Task: find the strain along [100] under uniaxial stress at which the density of Ti2TaNbAl12 (Pmmm) reaches 4.655 g/cm³, within 0.004 g/cm³. Calculations use PBEsol in VASP 6.6.1. The run grid is fixed at -2, -1, 0, +1 and +2 %. Points between these settings cannot be run.

We begin at 0 % and get 4.613 g/cm³.

Current result: too low. From physics, stretching a crystal usually lowers its density. So the search moves to -1 %. Result: 4.634 g/cm³.

By a straight line through the last two results, the target lies at about -2.0 %. Closest setting: -2 %. It gives 4.655 g/cm³.

The target was 4.655 g/cm³. This result is within the tolerance, so the search stops.